For YAlN2 (P3m1), the biaxial strain in the (0001) plane giving a transverse speed of sound of 3.226 km/s (within 0.005 km/s) is determined by a series of PBEsol runs in Quantum ESPRESSO 7.5. Calculations are available for -1.5, 0, +1.5 and +3 % only.

The first calculation, at 0 %, results in 3.159 km/s. Too low a value is obtained, so a second run is made at +3 % to establish the direction. The result is 3.226 km/s. With this, the tolerance is satisfied. In total, two runs were made.